**Screening crystals of space group Amm2 by density**

Which of 10 crystals of space group Amm2 has a density of 7.84 g/cm³, within 0.20 g/cm³? We calculate the density for one candidate at a time with PET-OMat-S in UPET. We already have the mean atomic mass for all candidates. The table lists it.

| candidate | mean atomic mass (u) |
|---|---|
| Ba3Mg2Hf3Sb10 | 122.98 |
| Al2Co3Cu3 | 52.68 |
| Hf2MnAl2Mo | 93.64 |
| GePN3 | 29.12 |
| Fe3CoAuPd | 88.31 |
| AlB3Sb4 | 68.31 |
| PdPt5Ge3 | 144.41 |
| Zr2CoAg | 87.31 |
| GeSnO3 | 47.87 |
| Zr3SnO8 | 43.36 |

For crystals of space group Amm2, earlier results show that a higher mean atomic mass mostly goes with a higher density. This guides the choice.

The first candidate is Fe3CoAuPd. Its density comes out as 10.98 g/cm³. That is too high. So we take a crystal with a lower mean atomic mass: Al2Co3Cu3, at 52.68 u. It gives 7.44 g/cm³. That is too low. So we take a crystal with a higher mean atomic mass: AlB3Sb4, at 68.31 u. It gives 5.32 g/cm³. With AlB3Sb4, the value moved away from the target. So the mean atomic mass does not settle the result by itself. We keep searching. Since the value is too low, the next candidate has a higher mean atomic mass. That is Zr2CoAg, with 87.31 u. Its result is 7.80 g/cm³. That matches the target of 7.84 g/cm³. The search ends here.